A search among crystals that contain sodium for a prescribed maximum zone-centre phonon frequency without LO shift

Among 12 crystals that contain sodium, a crystal is sought whose maximum zone-centre phonon frequency without LO shift equals 291.8 cm⁻¹ to within 5.0 cm⁻¹. Candidates are calculated one after the other with PET-OMat-S in UPET.

Earlier calculations provide the bulk modulus for each candidate, as given in the following table.

```
candidate     structure  bulk modulus (GPa)
Na4HgAs2           R-3m                  21
Na6GeTe           P-6m2                  16
NaSmS2           P4/mmm                  60
NaScZn4As4         P2/m                  59
KNaTe            P4/nmm                  16
Na4HgSb2           R-3m                  16
NaInS2             R-3m                  47
Na2CaIN          P4/mmm                  32
NaAgSe             Pnma                  40
NaYInAg            P4mm                  19
NaNi2       cubic Laves                  84
Na6InAuS4           R-3                  21
```

Within crystals that contain sodium, earlier results show a higher maximum zone-centre phonon frequency without LO shift mostly accompanying a higher bulk modulus, which guides the selection.

The search begins with NaInS2, which gives 271.4 cm⁻¹. The result lies below the target. Moving to a higher bulk modulus, the next candidate is NaScZn4As4, at 59 GPa, and it gives 221.3 cm⁻¹. Against the rule of thumb, NaScZn4As4 lies further from the target than the previous candidate. The bulk modulus alone therefore does not determine the result, and the search proceeds. As the value falls short of the target, the next candidate is chosen with a higher bulk modulus. This is NaNi2 (84 GPa), which yields 292.7 cm⁻¹. This identifies the crystal sought, after three runs.